This section traces a search for the biaxial strain in the (11-20) plane at which the Young's modulus of GaAlN2 (P3m1) equals 279 GPa, within 1 GPa, based on PBEsol calculations performed in Quantum ESPRESSO 7.5. It should be kept in mind that the calculations were restricted to -1, 0, +1 and +2 %.

A first calculation at 0 % gives a value of 282 GPa. As the result is too high and the direction of change is not yet known, a second calculation at −1 % follows, giving 285 GPa.

A linear estimate from the last two results places the target near +1.0 %. We therefore run at +1 %, the closest available setting, and obtain 279 GPa. With the result now inside the tolerance, the search ends. It required three runs in all.